The aim is to find the biaxial strain in the (100) plane that brings the density of Ni3PtSi4 (Pm) to 7.806 g/cm³, within 0.005 g/cm³. Each run is a PET-OMat-S calculation in UPET. For reference, the available settings are -1.5, -1, -0.5 and 0 %, and no others.

A first run is made at 0 %. The result is 7.739 g/cm³. It is known that stretching a crystal usually lowers its density. With the current value too low, the next setting to try is -0.5 %, which yields 7.771 g/cm³. A linear estimate based on the two most recent runs points to about -1.05 %. Running at the nearest setting, -1 %, gives 7.808 g/cm³. This lies within the tolerance, so the search ends after three runs.